Here we have 12 crystals that contain yttrium, and we want the one whose band gap is 0.905 eV, give or take 0.070 eV. The band gap of each candidate gets calculated with r2SCAN in the unnamed code, one after the other. We can write down the volume per atom for each candidate, since earlier calculations already give it:

```
candidate	volume per atom (Å³)
YS (rock salt)	21.1
YAlN2 (P4/mmm)	12.1
Y2Ga8Cu (P4/mmm)	18.3
Y2Si2S7 (C2/m)	24.5
Y7AlN8 (Cm)	16.4
Y3Zn2Pd (P4/mmm)	22.2
YAl3O6 (Cm)	11.0
YCdPt2P (P4/nmm)	19.4
YMg (CsCl type)	27.8
Y2Bi3SbBr2O8 (I4mm)	17.1
Y2Al2InN5 (R3m)	11.7
YGa2In3N6 (P3m1)	11.9
```

Going by earlier results for crystals that contain yttrium, those whose volume per atom is larger mostly have a band gap that is smaller. That steers the next pick. We start with Y2Al2InN5, whose band gap comes out as 1.063 eV. That is too high, so a crystal with a larger volume per atom comes next: YAlN2, with a volume per atom of 12.1 Å³. It gives 0.929 eV. Here we have it: this crystal is the one we wanted.